The task is to pick from 11 crystals that contain cadmium one whose transverse speed of sound is 2.356 km/s, to within 0.030 km/s. I run r2SCAN calculations in GPAW 26.7.0 for one candidate after another.

Here is the mean nearest-neighbour distance of each candidate as known from earlier calculations.

| candidate | structure | mean nearest-neighbour distance (Å) |
|---|---|---|
| Ga2CdGeAs4 | I-42m | 2.47 |
| In2CdS4 | I-4 | 2.49 |
| ZnAlCdAgS4 | I-4 | 2.34 |
| ZnCd3Te2SeS | Pm | 2.60 |
| ZnCd3Te4 | P-43m | 2.72 |
| Zn2CdSe3 | P3m1 | 2.48 |
| Zn2CdTe3 | P3m1 | 2.67 |
| In2CdSe4 | I-4 | 2.61 |
| CsCdBr3 | cubic perovskite | 3.00 |
| ZnCd3S4 | P-43m | 2.42 |
| In2CdTe4 | I-4 | 2.81 |

I choose using a trend from earlier results for crystals that contain cadmium: where the mean nearest-neighbour distance is larger, the transverse speed of sound is mostly lower.

The first candidate is In2CdTe4. Its transverse speed of sound is 1.603 km/s. The result is below the target. Next I try ZnAlCdAgS4, whose mean nearest-neighbour distance is smaller (2.34 Å), and obtain 2.345 km/s. The result is within the tolerance, so this is the crystal I wanted.